## Locating a given change in volume per atom among point defects in crystals that contain germanium

Among 11 point defects in crystals that contain germanium, a crystal with a change in volume per atom of 3.877 %, to within 0.300 %, was sought. Candidates were calculated one after another with GFN1-xTB, using tblite.

The table below gives the distance to the site's neighbours of every candidate, as known from previous calculations.

```
candidate   crystal structure                      defect  mean distance to neighbours (Å)
Si4Ge9Sn3                P3m1                       25% B                            2.302
Si4GeSn                  P3m1                     12.5% P                            2.515
Ge7Sn                    Pmm2  Ga-doped, cell of 32 atoms                            2.540
Si3Ge2Sn                 P3m1  As-doped, cell of 24 atoms                            2.539
Si4Ge3Sn                 P3m1   B-doped, cell of 32 atoms                            2.118
Si4Ge5Sn                 Imm2   P-doped, cell of 30 atoms                            2.405
Si5Ge4Sn                 Imm2                      20% Ga                            2.570
Si7GeSn2                   Cm                     3.57% B                            2.190
Si2GeC3                  P3m1   P-doped, cell of 24 atoms                            1.906
Ge3Sn                  P6_3mc                    4.17% Ga                            2.568
Si3Ge2SnC2               P3m1  Sb-doped, cell of 32 atoms                            2.329
```

In earlier results for point defects in crystals that contain germanium, crystals whose distance to the site's neighbours was larger mostly also had a larger change in volume per atom. Candidates were chosen with this in mind.

The first calculation, for P-doped Si2GeC3, yielded −0.413 %.

To raise the result, a candidate with a larger distance to the site's neighbours was selected, namely Si7GeSn2 with 3.57% B (2.190 Å). It gave −2.668 %.

For Si7GeSn2 with 3.57% B, the result moved in the wrong direction, so the distance to the site's neighbours alone did not determine the outcome. As the value fell short of the target, the next candidate was Si5Ge4Sn with 20% Ga, whose distance to the site's neighbours was larger at 2.570 Å. The result was 3.965 %.

This crystal matched the target of 3.877 %, and the search ended after three runs.